Crystals that contain gallium: selection by bulk modulus

Question: which of 10 crystals that contain gallium has a bulk modulus of 45.84 GPa, within 2.00 GPa? The bulk modulus is calculated with PET-OMat-S+D3(BJ) in UPET, one candidate at a time. Earlier calculations give the mean nearest-neighbour distance of each candidate:

<table>
<tr><th>candidate</th><th>mean nearest-neighbour distance (Å)</th></tr>
<tr><td>Al5Ga3Sb7As (P1)</td><td>2.60</td></tr>
<tr><td>Ga3InP4 (P-4m2)</td><td>2.39</td></tr>
<tr><td>YAlGa2N4 (I-4)</td><td>1.97</td></tr>
<tr><td>Na4AlGaNi2F14 (C2/m)</td><td>1.97</td></tr>
<tr><td>Ga3InTeSe3 (P3m1)</td><td>2.55</td></tr>
<tr><td>GaInSe2 (C2/m)</td><td>2.58</td></tr>
<tr><td>Ga2S3 (P-3m1)</td><td>2.41</td></tr>
<tr><td>AlGaBiSb (I2_12_12_1)</td><td>2.69</td></tr>
<tr><td>Al3GaAg4Te4Se4 (C2)</td><td>2.53</td></tr>
<tr><td>GaIn2Se3 (C2/m)</td><td>2.59</td></tr>
</table>

The choice uses a trend from earlier results for crystals that contain gallium: where the mean nearest-neighbour distance is larger, the bulk modulus is mostly lower.

Ga2S3 is calculated first and gives 54.11 GPa.

The value exceeds the target, so the choice moves to a larger mean nearest-neighbour distance. Al3GaAg4Te4Se4 (2.53 Å) gives 50.27 GPa.

A straight line through the last two results puts the target at a mean nearest-neighbour distance of about 2.67 Å. Of those left, AlGaBiSb (2.69 Å) is nearest and gives 46.54 GPa.

That is the crystal we were looking for, found after three runs.